### Finding a crystal with a given maximum zone-centre phonon frequency without LO shift among crystals of space group P3m1

For 13 crystals of space group P3m1, the aim was to find one with a maximum zone-centre phonon frequency without LO shift of 1235.69 cm⁻¹, within 20.00 cm⁻¹. The maximum zone-centre phonon frequency without LO shift was obtained one candidate at a time, with PET-MAD-S 1.6 in UPET. Listed below is the mean nearest-neighbour distance of each candidate, taken from earlier calculations.

```
candidate    mean nearest-neighbour distance (Å)
Ru2Mo2As3C                                2.4007
Zn3HgTe2Se2                               2.5562
Si3Pb                                     2.4433
Si6SnC9                                   1.8185
Nb3Al2WC2                                 2.3224
TiTa5Al2C4                                2.2831
Al3GaP2N6                                 1.8623
Zn4TeSeS2                                 2.3941
Al2GaAs3                                  2.4559
AlGa5P2N4                                 2.0092
MgZn5Hg2Te8                               2.6867
CdPb2Te2Se                                2.9078
K3BiSbCl9                                 2.7656
```

Earlier results for crystals of space group P3m1 show that those with a larger mean nearest-neighbour distance mostly have a lower maximum zone-centre phonon frequency without LO shift, and this was used to guide the choice of candidates. The first candidate taken was Zn4TeSeS2, and its maximum zone-centre phonon frequency without LO shift came out as 333.63 cm⁻¹. Too low a result was obtained, and the next candidate, Si6SnC9, was picked for its smaller mean nearest-neighbour distance of 1.8185 Å. Its result is 1239.28 cm⁻¹. With this value the target of 1235.69 cm⁻¹ is reached within the tolerance, and this crystal was taken as the answer after two runs.